The task is to find the biaxial strain in the (0001) plane at which KNbO3 (R3m) has a density of 4.635 g/cm³, within 0.007 g/cm³, using PBE in SIESTA. Calculations are available only at -2.25, -1.5, -0.75 and 0 %.

The search starts at -1.5 %, which gives 4.589 g/cm³. -2.25 % comes next and gives 4.636 g/cm³. It was chosen because the value so far is too low and stretching a crystal usually lowers its density. That lies close enough to the target of 4.635 g/cm³, and the search stops here.